The goal is to find the strain along [010] under uniaxial stress at which the volume per atom for Ge2SiN4 (Pm) comes to 11.57 Å³, within 0.01 Å³. I ran PET-OMAD-S+D3(BJ) calculations in UPET 0.3.1 at several settings. We can only run at -2, -1, 0, +1 and +2 %, which means the closest match among those is the best we can report.

The first setting tried is −1 %, which gives 11.50 Å³. The value so far is too low. Since stretching a crystal usually gives it more volume, the next setting to try is 0 %, which gave 11.57 Å³. That's within the tolerance, so the search is done.